The target is a c-axis phonon-limited resistivity at 300 K of 34.8 μΩ cm, within 0.9 μΩ cm, and the candidates are 11 crystals that contain iridium. Calculations with PBEsol in the unnamed code are run for one candidate after another.

Before the search begins, the Fermi velocity of each candidate is taken from earlier calculations and listed in the table that follows.

<table>
<tr><th>candidate</th><th>structure</th><th>mean Fermi velocity (×10⁵ m/s)</th></tr>
<tr><td>NbRhIr2</td><td>P4/mmm</td><td>6.1</td></tr>
<tr><td>IrW</td><td>P4/mmm</td><td>8.0</td></tr>
<tr><td>AgIrRuMo</td><td>P3m1</td><td>4.8</td></tr>
<tr><td>TiAlIr</td><td>I4mm</td><td>2.4</td></tr>
<tr><td>PtIr</td><td>WC type</td><td>3.4</td></tr>
<tr><td>NiIr</td><td>R-3m</td><td>3.5</td></tr>
<tr><td>CuIr3</td><td>P-6m2</td><td>4.0</td></tr>
<tr><td>NiIr3</td><td>P4/mmm</td><td>4.1</td></tr>
<tr><td>CuIr</td><td>WC type</td><td>3.0</td></tr>
<tr><td>CuAgIrRu</td><td>P3m1</td><td>4.7</td></tr>
<tr><td>IrRu</td><td>P4/nmm</td><td>6.5</td></tr>
</table>

For crystals that contain iridium, earlier results indicate that the c-axis phonon-limited resistivity at 300 K is mostly lower where the Fermi velocity is higher. The search uses this to decide which candidate to try.

1. The first crystal to be calculated is NiIr, and the result is 9.6 μΩ cm.
2. Because the value is too low, the search turns to TiAlIr, which has a lower Fermi velocity (2.4 ×10⁵ m/s). The calculation gives 35.3 μΩ cm.

This crystal is the one that was looked for, so the search ends here.